The aim is to find which of 11 crystals of space group P6_3/mmc has a density of 6.5 g/cm³, to within 0.2 g/cm³. The density is calculated with r2SCAN in VASP, one candidate at a time. The search is guided by the mean atomic mass, known for all candidates and given below.

| candidate | mean atomic mass (u) |
|---|---|
| Sc3Al | 40.5 |
| AlCuSe2 | 62.1 |
| CaPb2 | 151.5 |
| SrAgAs | 90.1 |
| Sn2CS | 70.4 |
| AgC | 59.9 |
| Hf2CS | 100.3 |
| MgSn3 | 95.1 |
| Ti2GaB | 44.1 |
| Ag3Sn | 110.6 |
| ScAlCd4O7 | 48.7 |

In earlier results for crystals of space group P6_3/mmc, a higher density was mostly found where the mean atomic mass was higher. This relation, limited to crystals of space group P6_3/mmc, is used to select candidates. The first candidate is Ag3Sn, with a density of 9.7 g/cm³. Too high, so the search moves to a lower mean atomic mass. AlCuSe2, at 62.1 u, yields 4.7 g/cm³. A linear estimate based on the last two results puts the required mean atomic mass at about 79.6 u. The nearest candidate left is Sn2CS, with 70.4 u, and the calculation gives 6.5 g/cm³. Being within the tolerance, this crystal satisfies the search, and no further candidates are examined.